## Selecting among films with (100) faces that contain oxygen by electron affinity

Goal: an electron affinity of 4.7 eV, within 0.1 eV, among 9 films with (100) faces that contain oxygen. Candidates are run singly with TPSS in VASP 6.6.1. Structural relaxation was done separately, with PBEsol, before these runs.

Earlier calculations provide the following band gaps for the candidates.

| candidate | crystal structure | film | band gap (eV) |
|---|---|---|---|
| GaInO3(100) | C2/m | 12.7 Å | 2.0 |
| Zr2SO3(100) | – | 10 Å, S at the surface | 1.5 |
| HfTiO4(100) | Pmn2_1 | 3.9 Å | 4.4 |
| AlPO4(100) | I-4 | 10.1 Å | 4.3 |
| BaSrZr2O6(100) | I-42m | 11.6 Å | 3.7 |
| SnSiO4(100) | Pmn2_1 | 8.9 Å | 0.7 |
| Zr2SeO3(100) | – | 10 Å, Se at the surface | 0.8 |
| SiGeO4(100) | P2_1 | 4.4 Å | 4.3 |
| GeSnO4(100) | Cmmm | 12.9 Å | 0.9 |

Earlier results for films with (100) faces that contain oxygen show that those with a larger band gap mostly have a smaller electron affinity. This guides the choice of the next candidate.

The first candidate is BaSrZr2O6(100), with an electron affinity of 2.1 eV.

The value is too low. SnSiO4(100), whose band gap is smaller at 0.7 eV, gives 5.7 eV.

A straight-line estimate gives a band gap of about 1.5 eV. Of the remaining candidates, Zr2SO3(100) at 1.5 eV is nearest. Result: 5.1 eV.

Estimating linearly, the target corresponds to a band gap of about 2.0 eV. GaInO3(100), at 2.0 eV, is run next and gives 4.7 eV.

This is close enough to 4.7 eV. The crystal sought has been found after four runs.